**Adjusting pressure to reach a specified volume per atom in TiSe2 (CdI2 type)**

Target: a volume per atom of 20.529 Å³ (tolerance 0.070 Å³) for TiSe2 (CdI2 type), to be reached by adjusting the pressure. Method vdW-DF-C09, code SIESTA 5.4.2. No settings other than 0, 1, 2 and 4 GPa can be run.

Starting at 0 GPa gives 20.952 Å³. Because pressure lowers the volume per atom, a value that is too high calls for a move toward 1 GPa. That run gives 20.522 Å³. This matches the target within tolerance. Two runs in total. Between the runs, an interpolation puts exactly 20.529 Å³ at about 0.98 GPa.